**Matching a target formation energy among crystals of three elements**

To find which of 11 crystals of three elements came to a formation energy of -1.03 eV/atom, within 0.06 eV/atom, candidates were calculated singly in the unnamed plane-wave code with PBE. Below, each candidate is listed with its volume per atom, taken from earlier calculations.

| candidate | volume per atom (Å³) |
|---|---|
| Al2Cd3Pd3 (Pmm2) | 17.204 |
| Mn2PdIr (P4/mmm) | 14.104 |
| TaFeSb (half-Heusler) | 17.594 |
| HfTi3S8 (P-4m2) | 18.904 |
| TiNbN2 (Fd-3m) | 10.194 |
| ZrHfO4 (P-4m2) | 11.471 |
| Ti2SN2 (Cmc2_1) | 18.538 |
| Ga6BiSb5 (P-4m2) | 30.561 |
| TiCr2Mo (Heusler) | 13.709 |
| CsYZn8 (C2/m) | 25.281 |
| AlGaO3 (cubic perovskite) | 9.937 |

Among crystals of three elements, a larger volume per atom had mostly gone with a higher formation energy in earlier results. The choice was guided by this.

1. The first candidate was Ga6BiSb5, whose formation energy came out as -0.13 eV/atom.
2. To bring the value down, CsYZn8 was calculated next, its volume per atom being 25.281 Å³ and thus smaller. The result was -0.06 eV/atom.
3. The result for CsYZn8 moved away from the target, against the rule of thumb, so the volume per atom was not all that counted. Since the value exceeded the target, the next candidate was HfTi3S8, with a smaller volume per atom of 18.904 Å³. Its result was -1.04 eV/atom.

With this result the crystal sought was found, and no further candidates were calculated.